## Debye temperature among crystals that contain phosphorus

Task: pick out, from 10 crystals that contain phosphorus, one with a Debye temperature of 352.01 K (within 10.00 K). The Debye temperature comes from PBEsol runs in the unnamed code, one crystal per run. Below is the mean nearest-neighbour distance for each candidate. These values come from earlier calculations.

```
candidate     structure  mean nearest-neighbour distance (Å)
Al2B4Sb2As3P         Cm                                2.165
Al7GaP8              Pm                                2.364
Mg2Ge2AsP3           C2                                2.392
GaInAsP             R3m                                2.427
GaBP2              P3m1                                2.095
Ga3AsP2            Imm2                                2.368
TaGaCd2P4          Pmm2                                2.394
B4PN3             P-43m                                1.660
TaWMoP3            P3m1                                2.456
Ca3Ag3AsP2           P3                                2.736
```

We use a rule from earlier results for crystals that contain phosphorus. A larger mean nearest-neighbour distance usually comes with a lower Debye temperature. This guides the choice.

Start with TaGaCd2P4. The calculated Debye temperature is 214.34 K. A smaller mean nearest-neighbour distance should bring the value up. So we try Al7GaP8, at 2.364 Å. The result is 506.56 K. A larger mean nearest-neighbour distance should bring the value down. So we try Mg2Ge2AsP3, at 2.392 Å. The result is 346.27 K. That is the crystal we wanted. It took three runs.